To establish the pressure at which the lattice parameter c of ZnCdTe2 (P3m1) equaled 7.28 Å to within 0.01 Å, a series of PET-OMat-S+D3(BJ) calculations was run in UPET 0.3.1. Only the settings 0, 1.5, 3 and 6 GPa were available for the calculations.

At 0 GPa, the initial run resulted in 7.35 Å. Because pressure usually shortens the lattice parameters and the last result was too high, the search proceeded to 3 GPa. This run gave 7.23 Å. A linear estimate from the last two runs placed the target near 1.7 GPa. The run at 1.5 GPa, the closest available setting, yielded 7.29 Å. This value fell within the tolerance, so the search was concluded after three runs.